The task is to find the biaxial strain in the (0001) plane at which AlGa3P4 (R3m) has a minimum direct gap of 1.84 eV, within 0.03 eV. The runs use PBE in SIESTA. The set of possible settings is fixed. It consists of -1.2, 0, +1.2 and +2.4 %.

The search begins at 0 %, with a result of 1.69 eV.

A second run is needed to find the direction, since the value is too low. At -1.2 % it gives 1.86 eV.

The tolerance is met. The search stops here.